Our question: at what biaxial strain in the (001) plane does the density of FeNi2Pt (Pmmm) reach 13.032 g/cm³, within 0.030 g/cm³? We answer it with LDA calculations in VASP. The available settings are -2.4, -1.2, 0, +1.2 and +2.4 %. No values in between can be computed here.

Our starting point is +2.4 %. There the value is 12.837 g/cm³. We are too low at the moment. Recall that stretching a crystal usually lowers its density. This points us to +1.2 %, which gives 13.012 g/cm³. That meets the tolerance. No further runs are needed.